Calculations with PET-OMat-S+D3(BJ), done in UPET 0.3.1, are used to find the share of Cd replaced by Mg at which the volume per atom of ZnCd2HgTe4 (I-4) comes to 32.429 Å³, within a tolerance of 0.040 Å³. For reference, the available settings are 0, 25, 50, 75 and 100 %, and no others.

The first run, at 25 %, gives 32.825 Å³. This is too high. One run does not show which way to go, so a second run is made at 0 %. It gives 33.053 Å³. The last two points define a straight line that meets the target at about 68 %. At 75 %, the closest available setting, the value is 32.403 Å³. This falls within the tolerance, so the search is complete.

For reference, the runs above are collected below in the order they were made.

```
share replaced (%)  volume per atom (Å³)
25                                32.825
0                                 33.053
75                                32.403
```